Goal: find the pressure at which the density of ScAuSn (half-Heusler) is 9.14 g/cm³, give or take 0.01 g/cm³. The calculations are done with PBEsol in VASP. Runs can only be done at the following settings: 0, 0.5, 1 and 1.5 GPa.

Starting at 1.5 GPa, we get 9.18 g/cm³.

The value so far is too high. Since pressure raises the density, the next setting to try is 1 GPa, and it gives 9.14 g/cm³.

The target of 9.14 g/cm³ is met within the tolerance, and the search ends here.